We look for the uniaxial strain along x at which CdI2 (CdI2 type) has a band gap of 1.86 eV, within 0.02 eV, using PBEsol in the unnamed plane-wave code. Keep in mind that runs can be done only at -4.42, -1.76, -0.86 and 0 %.

Starting at 0 %, we get 2.17 eV. An extreme setting was used first, and the result was too high. The remaining candidates all lie on one side of it. Next is -1.76 %, with a result of 2.07 eV. A straight line through the two latest results hits the target at about -5.46 %. The closest setting is -4.42 %, with a result of 1.86 eV. The result lies within the tolerance, and the search is done after three runs.